The task is to find, among 12 crystals that contain rubidium, a crystal whose band gap is 3.975 eV to within 0.300 eV. Candidates are computed one by one with PBE0 in VASP 6.6.1. Note for reference: the atomic positions and cells were relaxed with PBE before these calculations were run.

The mean atomic mass is already known for every candidate and is listed below.

| candidate | structure | mean atomic mass (u) |
|---|---|---|
| Rb3K3Ag2O2 | P-4m2 | 62.1 |
| RbAlF4 | P4/mbm | 31.4 |
| CsRbSc2Se4 | C2/m | 78.0 |
| Rb3K3Ag2O2 | Pmmm | 62.1 |
| Rb2SnCl6 | P4/mnc | 55.8 |
| RbLaTi2O6 | P4/mmm | 41.6 |
| RbBF4 | P4/mbm | 28.7 |
| Rb3K3Ag2O2 | P4mm | 62.1 |
| Rb2CdSnI6 | P4/m | 116.3 |
| RbK3Te4Se | Ima2 | 88.0 |
| CsRbCdSnI6 | P2/m | 121.1 |
| RbLi3O2 | P-3m1 | 23.0 |

For crystals that contain rubidium, previous results suggest that the band gap is mostly smaller where the mean atomic mass is higher. The choice is guided by this. Our first choice is RbAlF4. Its band gap is 9.904 eV. The value exceeds the target, so we turn to a crystal with a higher mean atomic mass. For RbK3Te4Se, at 88.0 u, the result is 1.841 eV. The linear estimate from the last two results places the target near a mean atomic mass of 73.0 u. The closest remaining candidate is CsRbSc2Se4, at 78.0 u, which yields 3.075 eV. To bring the value up, we pick Rb3K3Ag2O2 (P-4m2), whose mean atomic mass of 62.1 u is lower. This yields 1.782 eV. The result for Rb3K3Ag2O2 (P-4m2) moved away from the target, against the rule of thumb, so the mean atomic mass is evidently not all that counts. We continue the search. To bring the value up, we pick RbLaTi2O6, whose mean atomic mass of 41.6 u is lower. This yields 3.894 eV. Since the result lies within the tolerance, this is the crystal sought and no further candidates need checking.